The question is simple to state: what shear strain between [11-20] and [0001] gives Li2AlGaGe2 (R3m) a mean nearest-neighbour distance of 2.6038 Å, to within 0.0009 Å? Calculations with PBE in GPAW provide the answer. The settings at which I am able to carry out runs are 0, +1.8, +3.6 and +5.4 %.

I begin at +5.4 %, which gives 2.5904 Å.

My first run used a setting at the end of the range, and its value came out too low. Only settings on one side remain, so I try +1.8 % next, which gives 2.6032 Å. With this I have reached 2.6038 Å within the tolerance, after two runs in all.